**Target maximum zone-centre phonon frequency without LO shift: a search through crystals that contain aluminium**

Which of 12 crystals that contain aluminium reaches a maximum zone-centre phonon frequency without LO shift of 819.8 cm⁻¹? A deviation of up to 20.0 cm⁻¹ is accepted. The candidates are calculated one after the other, using PET-MAD-S 1.6 in UPET.

The mean atomic mass is available for all candidates. The table shows it.

| candidate | structure | mean atomic mass (u) |
|---|---|---|
| AlB2Sb3 | P3m1 | 69 |
| ScAl2InN4 | I-4 | 34 |
| YAl2InN4 | P3m1 | 39 |
| AlCu2Ag | R-3m | 65 |
| Al5Ga3Sb4As4 | Cm | 71 |
| Al3GaO6 | Cm | 25 |
| Al2GaBSb4 | P3m1 | 78 |
| AlAuN2 | R3m | 63 |
| Al2Pd | antifluorite | 53 |
| YScAlN3 | P3m1 | 34 |
| Al2Ga2InP5 | Imm2 | 46 |
| Al2SbP | R3m | 52 |

The choice of candidates relies on earlier results for crystals that contain aluminium. There, the maximum zone-centre phonon frequency without LO shift mostly falls as the mean atomic mass rises. Those with a higher mean atomic mass mostly have a lower maximum zone-centre phonon frequency without LO shift.

The first calculation is for AlB2Sb3. The result is 583.2 cm⁻¹. Since the value is too low, Al2Ga2InP5 follows. Its mean atomic mass of 46 u is lower. The calculation gives 455.2 cm⁻¹. With Al2Ga2InP5, the value moved the wrong way. So the mean atomic mass alone does not decide the outcome. Since the value is too low, Al3GaO6 follows. Its mean atomic mass of 25 u is lower. The calculation gives 814.4 cm⁻¹. This is the crystal looked for. The search concludes.